We want to find the strain along [0001] under uniaxial stress at which the uniaxial stress of Si5SnC6 (P3m1) reaches −9.8 GPa, within 0.9 GPa. To answer this, we run PET-OMat-S calculations in UPET. Only the following settings can be computed: -2, -1, +1 and +2 %.

Our starting point is +1 %. There the result is 4.7 GPa.

The result is too high. Physics helps with the next choice here: more stretching needs more tensile stress. Following this, we move to −2 %, which gives −9.8 GPa.

The result is within the tolerance of the target value, so no further runs are needed. In total the search took two runs.